Our question is simple to state: what pressure brings the lattice parameter a of Mg2Zn3O5 (R3m) to 3.1809 Å, to within 0.0010 Å? Calculations with LDA in SIESTA will tell us. Runs are available at 0, 1.5, 3 and 4.5 GPa and at no other settings.

A first calculation at 0 GPa yields 3.2004 Å.

The value so far is too high. We know that pressure usually shortens the lattice parameters, so the next setting to try is 1.5 GPa. It gives 3.1902 Å.

A straight line through the last two runs reaches the target at about 2.9 GPa. The nearest available setting is 3 GPa, which gives 3.1803 Å.

That result is close enough to 3.1809 Å, and we can stop.